Which of 12 crystals that contain aluminium has a Young's modulus of 248.8 GPa, within 9.0 GPa? The Young's modulus is calculated for one candidate at a time with PBEsol in GPAW. The following table gives the formation energy of the candidates, taken from earlier calculations.

```
candidate            formation energy (eV/atom)
AlGaRu2 (Heusler)                       −0.4662
Al4Sb2AsP (I-4)                         −0.2929
AlBAsN (R3m)                            −0.5855
Al2AsP (P-4m2)                          −0.4986
CaAl2 (cubic Laves)                     −0.3398
AlInSbP (P3m1)                          −0.1915
Al3Sb2As (I-4m2)                        −0.2005
AlIn2AsN2 (I-4m2)                       −0.2580
Al2RhRu (Heusler)                       −0.8858
Al3AsP2 (Imm2)                          −0.5253
AlN (wurtzite)                          −1.4467
MgAl2Se4 (spinel)                       −0.9553
```

Earlier results for crystals that contain aluminium show that those with a higher formation energy mostly have a lower Young's modulus. This rule guides the choice of the next candidate.

Candidate 1 is AlIn2AsN2, with a calculated Young's modulus of 80.0 GPa. The value is short of the target, so a crystal with a lower formation energy comes next. For Al2RhRu, with −0.8858 eV/atom, the result is 311.8 GPa. From the last two results, a straight line points to a formation energy near −0.7152 eV/atom. AlBAsN is nearest among those left, with −0.5855 eV/atom, and gives 251.7 GPa. This crystal meets the target of 248.8 GPa within the tolerance. The search ends here, after three runs.